At what share of Ti replaced by Hf does the volume per atom of TiO2 (P4_2/mnm) reach 10.82 Å³, within 0.10 Å³? Calculations with PBEsol in the unnamed code answer this. The settings that can be computed are 0, 25, 50, 75 and 100 %.

At 50 %, the first result is 11.40 Å³. Too high. A single run cannot show the direction, so 100 % is tried next. It gives 12.48 Å³.

The last two points, joined by a straight line, meet the target at about 23 %. The closest setting on offer is 25 %. There the value is 10.86 Å³. That is within the allowed distance from 10.82 Å³. The search is complete.